## The biaxial strain in the (0001) plane needed for a given density of CoNiO2 (R-3m)

Calculations with rigid-ion Morse in LAMMPS are used to find at which biaxial strain in the (0001) plane the density of CoNiO2 (R-3m) equals 6.63 g/cm³, within 0.02 g/cm³. Calculations are available only at -3.6, -2.4, -1.2 and 0 %.

At -1.2 %, the first calculation gives 6.75 g/cm³. The value found up to this point is too high. Stretching a crystal usually lowers its density, so the search moves to 0 %, where the result is 6.63 g/cm³. This meets the target of 6.63 g/cm³ within the tolerance, which ends the search.